Looking for the pressure that gives VCo2NiSi2 (Pmn2_1) a lattice parameter b of 5.589 Å (within 0.004 Å). Using PBE in GPAW. We can compute at 0, 2, 4 and 6 GPa and at no other settings.

Initial setting 0 GPa. Got 5.671 Å. 2 GPa is next, because pressure usually shortens the lattice parameters and the value so far is too high. It gives 5.643 Å.

From a straight line through the last two results: about 5.9 GPa. Nearest setting, 6 GPa, gives 5.588 Å. 6 GPa works. Value 5.588 Å, on target. Three runs in all.